Which of 14 point defects in crystals that contain aluminium has a substitution energy of 1.32 eV, within 0.09 eV? The substitution energy is calculated for one candidate at a time. The calculations use PBEsol in VASP 6.6.1.

We start from known values. Earlier calculations give the change in volume per atom of all candidates, listed here.

```
candidate    crystal structure                      defect  change in volume (%)
ScAl5N6                   C2/m   P-doped, cell of 36 atoms                  5.15
Al2CdSnO6                P-3m1  In-doped, cell of 40 atoms                 -2.61
ZrHfAl4C5                  R3m   P-doped, cell of 33 atoms                  3.58
Al3Ag                     Cmmm  Ga-doped, cell of 32 atoms                  0.07
AlInSbP                   Pmm2  Si-doped, cell of 32 atoms                  0.43
Hf3TiAl2C2                P3m1  Nb-doped, cell of 32 atoms                  0.13
Al3Ga3Sb2P4               Pmm2  Te-doped, cell of 24 atoms                  0.14
Al2AsP                    P3m1  Hg-doped, cell of 36 atoms                  0.87
Li5Al4                   P-3m1  Fe-doped, cell of 36 atoms                 -1.56
TiTaAl6                   Cmmm  Sc-doped, cell of 32 atoms                  1.23
Al5CuWMo                P4/mmm  Co-doped, cell of 32 atoms                 -0.91
Ga3AlN4                     Pm  Si-doped, cell of 32 atoms                  0.04
Ti2NbAl9                  C2/m  Ga-doped, cell of 36 atoms                 -0.18
TiTaAlC                  P-3m1  Si-doped, cell of 32 atoms                 -0.85
```

For point defects in crystals that contain aluminium, earlier results link two properties. When the change in volume per atom is larger, the substitution energy is mostly higher. The search follows this trend.

Start with Hg-doped Al2AsP. The calculation gives 1.99 eV. The result is above the target. A crystal with a smaller change in volume per atom is needed. Nb-doped Hf3TiAl2C2 has a change in volume per atom of 0.13 %, and it gives 0.09 eV. The last two results define a straight line. That line meets the target at a change in volume per atom near 0.61 %. So Si-doped AlInSbP is next, at 0.43 %. It yields 1.30 eV. That is close enough to 1.32 eV. So this crystal is the answer. It took three runs.